The question here is which of 8 crystals of space group Pm-3 has a transverse speed of sound of 2.37 km/s, within 0.03 km/s. We calculate the transverse speed of sound one candidate at a time with PET-OMat-S in UPET. The table below lists the mean nearest-neighbour distance for each candidate, taken from earlier calculations.

```
candidate  mean nearest-neighbour distance (Å)
CoAgMo6                                  2.497
Ta6AlNi                                  2.632
CoNiMo6                                  2.504
CoRhMo6                                  2.502
Nb6AlIn                                  2.646
AlPtMo6                                  2.529
Mo6SiGe                                  2.524
Nb6SiPb                                  2.616
```

We can use a trend from earlier results: among crystals of space group Pm-3, when the mean nearest-neighbour distance goes up, the transverse speed of sound mostly goes down. So when the transverse speed of sound should be lower, we pick a candidate whose mean nearest-neighbour distance is larger.

1. Starting with Nb6AlIn, the transverse speed of sound is 1.54 km/s.
2. This is below the target. The next crystal is AlPtMo6, whose mean nearest-neighbour distance of 2.529 Å is smaller. It gives 2.89 km/s.
3. The result exceeds the target, so a larger mean nearest-neighbour distance is needed. Nb6SiPb has 2.616 Å and gives 2.47 km/s.
4. A straight line through the last two results puts the target at a mean nearest-neighbour distance of about 2.637 Å. Of the crystals left, Ta6AlNi comes closest with 2.632 Å, and it gives 2.38 km/s.

So this crystal is the one we wanted, and we are done.